## Determination of the biaxial strain in the (0001) plane at which CdCl2 (R-3m) attains a specified minimum direct gap

Calculations with PBE+D3(BJ) in GPAW are carried out at several values of the biaxial strain in the (0001) plane until the minimum direct gap of CdCl2 (R-3m) lies within 0.01 eV of 3.39 eV. The settings open to calculation are restricted to -1.2, 0, +1.2 and +2.4 %.

Starting at 0 %, one obtains 3.67 eV. With the value too high and only one run available, the direction is unknown, and a second run at -1.2 % returns 3.69 eV.

Since the last step made matters worse, the setting is moved the other way, to +1.2 %, where the result is 3.53 eV. The straight line through the two most recent results meets the target at about +3.3 %. The nearest possible setting is +2.4 %, and it gives 3.39 eV. That result lies within the tolerance, and the search is complete.

All runs are summarised in the table below, in chronological order.

```
strain (%)	minimum direct gap (eV)
0	3.67
-1.2	3.69
1.2	3.53
2.4	3.39
```